Exercise: which of 12 point defects in crystals that contain potassium has a defect formation energy of 4.71 eV, within 0.40 eV? The defect formation energy is calculated with PET-OMat-S+D3(BJ) in UPET, one candidate at a time. Each candidate's maximum shift of a host atom is known from earlier calculations and is shown in the table.

| candidate | crystal structure | defect | max. shift of a host atom (Å) |
|---|---|---|---|
| Rb3K3Au2O2 | P-4m2 | K vacancy (site 1 of 2), cell of 29 atoms | 0.76 |
| K6Si2O7 | P2_1/c | K vacancy (site 1 of 3), cell of 29 atoms | 0.48 |
| KAuS | Cmcm | S vacancy, cell of 23 atoms | 0.34 |
| K4Br3Cl | Im-3m | K interstitial, cell of 33 atoms | 0.95 |
| KHgAs | P6_3/mmc | K vacancy, cell of 23 atoms | 0.09 |
| K3NaS2O8 | P-3m1 | H interstitial, cell of 29 atoms | 1.03 |
| K2BrCl | P4/mmm | Cl vacancy, cell of 31 atoms | 0.11 |
| K4ZnAs2 | R-3m | As-on-Zn antisite, cell of 28 atoms | 0.40 |
| KCd4P3 | R-3m | K vacancy, −3% biaxial strain in the (0001) plane, cell of 31 atoms | 0.16 |
| KNaCl2 | P4/mmm | Na vacancy, cell of 31 atoms | 0.26 |
| KLuF4 | R-3m | K-on-Lu antisite, cell of 24 atoms | 0.36 |
| K2TaNbO6 | Fm-3m | Ta vacancy, cell of 39 atoms | 0.11 |

To choose, we look at earlier results for point defects in crystals that contain potassium. There, a lower defect formation energy mostly goes with a larger maximum shift of a host atom.

1. The search begins with the K vacancy in Rb3K3Au2O2, which gives 1.52 eV.
2. The result lies below the target. So we turn to the K vacancy in K6Si2O7, which has a smaller maximum shift of a host atom of 0.48 Å. Its value is 3.20 eV.
3. The last two results define a straight line. On it, the target falls at a maximum shift of a host atom of about 0.23 Å. The Na vacancy in KNaCl2 comes closest, with 0.26 Å, and gives 3.33 eV.
4. We are too low. A crystal with a smaller maximum shift of a host atom should help. The K vacancy in KCd4P3 has 0.16 Å and gives 2.13 eV.
5. For the K vacancy in KCd4P3 the value moved the wrong way. The rule of thumb fails here. The maximum shift of a host atom alone does not decide the result. We continue. We are too low. A crystal with a smaller maximum shift of a host atom should help. The Cl vacancy in K2BrCl has 0.11 Å and gives 4.74 eV.

So this is the crystal we wanted. The search took five runs.